Goal: find the biaxial strain in the (010) plane at which Li2NiW2O8 (P-1) has a mean nearest-neighbour distance of 1.9025 Å (±0.0007 Å). All runs used PBE in VASP. Runs are only available at -1, 0, +1 and +2 %.

Starting at 0 %: 1.8926 Å. So far the result is too low. Because stretching a crystal usually moves its atoms apart, the setting moves to +1 %, which gives 1.8974 Å.

A linear estimate from the last two runs points to about +2.1 %, so I ran the nearest setting, +2 %: 1.9025 Å. That meets the target of 1.9025 Å within the tolerance, so no further runs are needed.

Full list of runs, in the order in which they were done:

\begin{tabular}{lr}
\hline
strain (\%) & mean nearest-neighbour distance (Å) \\
\hline
0 & 1.8926 \\
1 & 1.8974 \\
2 & 1.9025 \\
\hline
\end{tabular}